Determination of the strain along [111] under uniaxial stress that gives Sn (diamond) the required volume per atom

This section describes a search for the strain along [111] under uniaxial stress that brings the volume per atom of Sn (diamond) to 37.2 Å³, within 0.1 Å³. All runs use PBEsol in CP2K. Runs can be carried out at -1.5, 0, +1.5 and +3 % only.

At 0 %, the starting point, the calculation returns 36.9 Å³. At this stage the result is too low. It is known that stretching a crystal usually gives it more volume. The search therefore moves to +3 %, where the calculated value is 37.5 Å³.

The straight line through the two latest results crosses the target at about +1.5 %. Accordingly, the next run is made at +1.5 %, the closest available setting. It gives 37.1 Å³. This is sufficiently close to 37.2 Å³, and the search concludes at this point.